At which share of Zn replaced by Cd does the density of Zn5Te2Se2S (Cm) come to 5.292 g/cm³ within 0.009 g/cm³? This was determined from a series of PET-OMat-S calculations performed with UPET. Runs are available at 0, 20, 60, 80 and 100 % and at no other settings.

The initial setting of 80 % results in 5.310 g/cm³. Since the first value is above the target and its dependence on the setting is not yet known, a second run at 20 % was made. The result is 5.159 g/cm³.

The results at 20 % and 80 % enclose the target. A run at the intermediate setting 60 % gives 5.288 g/cm³. This meets the target within the tolerance, and the search is therefore complete.